For CrGaO3 (R32), we search for the biaxial strain in the (0001) plane that yields a density of 5.74 g/cm³ within 0.01 g/cm³, running PBEsol calculations in VASP 6.6.1. Only the settings 0, +0.75, +1.5 and +2.25 % enter the calculations, so the answer must come from among them.

We begin at 0 % and obtain 5.86 g/cm³. The current result is too high, and stretching a crystal usually lowers its density. The next run therefore uses +1.5 % and yields 5.78 g/cm³.

The linear estimate from the last two runs points to about +2.25 %. We run the nearest available setting, +2.25 %, and obtain 5.74 g/cm³. This meets the target of 5.74 g/cm³ within the tolerance, so no further runs are needed.